The aim here is a density of 8.144 g/cm³ for Ba2TaBiO6 (C2/m), to within 0.008 g/cm³, by adjusting the biaxial strain in the (100) plane. Each trial is a calculation with WC in SIESTA. Only the following settings can be computed: -1.5, -1, -0.5 and 0 %.

The first run, at 0 %, gives 8.040 g/cm³. The value so far is too low. Since stretching a crystal usually lowers its density, the next setting to try is -0.5 %, on the side this points to. It gives 8.095 g/cm³.

A straight line through the last two runs reaches the target at about -0.95 %. The nearest available setting is -1 %, which gives 8.148 g/cm³. The target of 8.144 g/cm³ has now been reached closely enough, and the search finishes after three runs.